Which of 11 crystals of space group Pa-3 has a formation energy of −2.33 eV/atom, within 0.08 eV/atom? The formation energy is calculated with MACE-MPA-0 in MACE, one candidate at a time.

The volume per atom of each candidate is known from earlier calculations and is listed below.

```
candidate  volume per atom (Å³)
AlHO2                      6.95
InAs                      27.20
GeO2                       9.04
ZrS2O6                    17.30
NiS2                      14.74
AlAs                      21.82
RhTe2                     23.09
PdAs2                     18.76
PtSe2                     19.98
SnO2                      11.44
SiP2                      15.81
```

Among crystals of space group Pa-3, a larger volume per atom has mostly gone with a higher formation energy in earlier results. The choice of candidates follows this. The first candidate is GeO2. Its formation energy comes out as −1.56 eV/atom. This is too high, so a crystal with a smaller volume per atom is next: AlHO2, with 6.95 Å³. It gives −2.29 eV/atom. The target was −2.33 eV/atom. This crystal meets it within the tolerance, so the search stops here.